The biaxial strain in its plane at which Ga2AgSbS5 (single layer) attains a chosen mean nearest-neighbour distance

Using GPAW 26.7.0 with r2SCAN, we looked for the biaxial strain in its plane at which Ga2AgSbS5 (single layer) attains a mean nearest-neighbour distance of 2.4036 Å, accepting results within 0.0009 Å. Runs are available at -1, 0, +1 and +2 % and at no other settings.

At +1 %, the starting point, the result is 2.4011 Å.

The value so far is too low. Since stretching a crystal usually moves its atoms apart, the next run moved to +2 %, which gave 2.4055 Å.

None of the settings gives a result within the tolerance. The target, 2.4036 Å, falls between the results for +1 % and +2 %, which sit next to each other in the list. Of these, +2 % comes closer, with 2.4055 Å, while a straight-line estimate between the two gives about +1.6 %.